Among 16 crystals of space group P-31m, which one reaches a minimum optical phonon frequency of 206.36 cm⁻¹, within 7.00 cm⁻¹? Calculations with PET-OMat-S in UPET go through them one at a time.

The table below shows each candidate's mean nearest-neighbour distance, as found in earlier calculations.

```
candidate  mean nearest-neighbour distance (Å)
CaRh2O6                                 2.0061
SrBi2O6                                 2.2020
Al2MoO6                                 1.9139
Zr10Al7                                 2.8439
SrPd2O6                                 2.0420
CrP2O6                                  1.7736
SrNi2O6                                 1.9311
CaIr2O6                                 2.0275
Pd2Pt7                                  2.7901
PdAs2O6                                 1.9141
Ti2N                                    2.0926
CaCo2O6                                 1.8988
Ni2Cu7                                  2.5239
Zr10Ge7                                 2.7537
HgAs2O6                                 1.9302
Tl2MoO6                                 2.0187
```

In earlier results for crystals of space group P-31m, a lower minimum optical phonon frequency mostly came with a larger mean nearest-neighbour distance, so the mean nearest-neighbour distance serves as a guide.

Candidate one is SrBi2O6, and it gives 81.93 cm⁻¹. The result is below the target. Moving to a smaller mean nearest-neighbour distance, we try CrP2O6 (1.7736 Å), which gives 210.02 cm⁻¹. That is a match, which ends the search after two runs.